Among 11 crystals that contain magnesium, we want one whose formation energy is −2.32 eV/atom, within 0.08 eV/atom. The formation energy comes from PBEsol calculations in VASP 6.6.1, one crystal at a time. Here is the mean nearest-neighbour distance for each candidate, taken from earlier calculations.

```
candidate       structure  mean nearest-neighbour distance (Å)
Mg7Se6S              Imm2                               2.5354
Mg8GeSn3            Pm-3m                               2.8388
Sr4MgCr3O10         I-4m2                               2.0701
MgMn3S4             P-4m2                               2.3444
Y3Mg2In             P-3m1                               3.1818
Mg3CdSiSnO8           R3m                               1.8916
Mg2Zn4Ga3InO12         Pm                               1.9560
MgZn7S8                Pm                               2.3271
MgPt3O6              Cmmm                               2.0089
MgCuO2                R3m                               1.9377
Mg2Sn3O5            I-4m2                               2.0406
```

Earlier results for crystals that contain magnesium show a pattern. Those with a larger mean nearest-neighbour distance mostly have a higher formation energy. This guides our choice.

For MgZn7S8, the first candidate, the formation energy is −0.88 eV/atom. Too high. We move to a smaller mean nearest-neighbour distance and choose Mg3CdSiSnO8, whose mean nearest-neighbour distance is 1.8916 Å. The result is −2.29 eV/atom. Mg3CdSiSnO8 meets the target with −2.29 eV/atom. We needed two runs in total.